Crystal selection by mean nearest-neighbour distance among crystals of three elements

The question is which of 16 crystals of three elements has a mean nearest-neighbour distance equal to 2.50 Å to within 0.03 Å. Candidates are calculated one after another with PET-OMAD-S, using UPET.

Candidates and their known mean atomic mass:

| candidate | mean atomic mass (u) |
|---|---|
| Si2GeC (Pmm2) | 35.2 |
| Al2SbP (P3m1) | 51.7 |
| Al3GaO6 (Cm) | 24.7 |
| GaCu2Ir (Heusler) | 97.3 |
| Zr3TiN4 (P4/mmm) | 47.2 |
| BaPbF4 (P4/mmm) | 70.1 |
| TaNbP2 (Cm) | 84.0 |
| BaAuP (P6_3/mmc) | 121.8 |
| Zr2TlC (P6_3/mmc) | 99.7 |
| Nb2SiN3 (P-3m1) | 42.7 |
| Mg5TeSe4 (Imm2) | 56.5 |
| YGa3N4 (Cm) | 44.3 |
| Al5GaN6 (C2/m) | 24.1 |
| Cd5SeS4 (I-4m2) | 76.9 |
| CuAg2Sb (Pmn2_1) | 100.3 |
| TaRu3C4 (Cmmm) | 66.5 |

In earlier results for crystals of three elements, crystals with a higher mean atomic mass mostly also had a larger mean nearest-neighbour distance, and this is used to direct the search. Candidate 1: BaAuP. Calculated mean nearest-neighbour distance: 2.81 Å. Since the value exceeds the target, the search moves to a lower mean atomic mass. GaCu2Ir, at 97.3 u, gives 2.55 Å. Above target. Selecting a lower mean atomic mass: TaNbP2, mean atomic mass 84.0 u, result 2.51 Å. This crystal meets the criterion, which concludes the search.